**Target density of GaRu (CsCl type): determination of the pressure**

Calculations with LDA in VASP 6.6.1 determine the pressure at which the density of GaRu (CsCl type) comes to 10.90 g/cm³, within 0.01 g/cm³. Calculations are available only at 0, 1.5, 3, 4.5 and 6 GPa.

First run: 0 GPa, with 10.83 g/cm³. The value so far is too low. Since pressure raises the density, the next setting is 3 GPa, which gives 10.96 g/cm³. The last two runs, joined by a straight line, reach the target at about 1.6 GPa. The run at 1.5 GPa, the nearest setting, yields 10.90 g/cm³. This meets the target within the tolerance, and no further runs are needed.